**Which thickness of a film with (110) faces gives Pd (fcc) the mean nearest-neighbour distance we want?**

For Pd (fcc), which thickness of a film with (110) faces gives a mean nearest-neighbour distance of 2.70 Å, within 0.01 Å? I find out by running PBE calculations in GPAW 26.7.0. Keep in mind that the calculations cover just 4.2, 7, 9.8 and 12.5 Å. Values in between were not computed.

Starting at 12.5 Å, I obtain 2.74 Å. Because the first setting was already the last one available in its direction, a value that is too high leaves me with one side to search. I pick 9.8 Å and obtain 2.73 Å.

Still not far enough, although the direction is right. The run at 7 Å gives 2.70 Å. This meets the target of 2.70 Å within the tolerance, and the search stops.